## Minimum direct gap among crystals that contain sulfur

Among 11 crystals that contain sulfur, a crystal with a minimum direct gap within 0.06 eV of 1.30 eV is sought. Each candidate is calculated in turn with r2SCAN, using VASP. Structural relaxation was done separately, with PBE, before these calculations. For all candidates, the mean atomic mass is known in advance:

```
candidate	structure	mean atomic mass (u)
Zn5Se2S3	R3m	58.1
Li8S3O	Pm-3m	14.0
Sn2Pb2SeS3	R3m	103.4
CdS	rock salt	72.2
TiPbSO2	Amm2	63.8
Li3Bi2PS6	P-3m1	55.2
Cd2SeS	Cm	84.0
PbS	P6_3mc	119.6
Zn4CdS5	R3m	53.4
Cd5TeSe2S2	I-4m2	91.2
TiTl2As2S6	P-3	72.6
```

For crystals that contain sulfur, earlier results indicate that the minimum direct gap is mostly smaller where the mean atomic mass is higher. The choice of candidates follows this.

The search begins with Zn4CdS5. Its minimum direct gap is 2.01 eV. The value is too high, so we turn to TiTl2As2S6, whose mean atomic mass is higher at 72.6 u. Its result is 1.27 eV. With a result inside the tolerance, this is the crystal sought, found after two runs.